Using r2SCAN in the unnamed plane-wave code, we calculate the effective hole mass of 12 crystals of space group P4/mmm one at a time until one reaches 0.75 mₑ, within 0.06 mₑ. Previous calculations supply the band gap for all candidates, which the table shows.

```
candidate,band gap (eV)
SrZrAl2O6,2.13
YAlN2,0.93
LaSc2S4I,0.98
SrCaO2,3.86
KScZr2O6,2.03
ScAl2GaN4,1.23
Pb4Te2SeS,0.32
NaCa2V3O10,0.43
Ba3ZrSn2O9,2.25
Sr6SeCN2,0.34
Zr3SiO8,1.09
KLaHf2S6,0.81
```

For crystals of space group P4/mmm, earlier results link a larger band gap to a larger effective hole mass in most cases. We let this steer the search.

We start with SrCaO2, whose effective hole mass comes out at 0.91 mₑ.

We need a lower value, so we choose Ba3ZrSn2O9, with a smaller band gap of 2.25 eV. Its result is 1.82 mₑ.

The result for Ba3ZrSn2O9 moves away from the target, against the rule of thumb, so the band gap does not decide everything. Since the value lies above the target, we move to a smaller band gap and take Pb4Te2SeS, at 0.32 eV. It yields 0.11 mₑ.

Joining the last two results with a straight line, we expect the target near a band gap of 1.04 eV. The nearest candidate left is Zr3SiO8, with 1.09 eV. It yields 1.05 mₑ.

A linear estimate from the last two results points to a band gap of about 0.84 eV. We take KLaHf2S6, at 0.81 eV the closest remaining candidate, and obtain 0.72 mₑ.

The result lies within the tolerance of the target, which makes this the crystal we seek.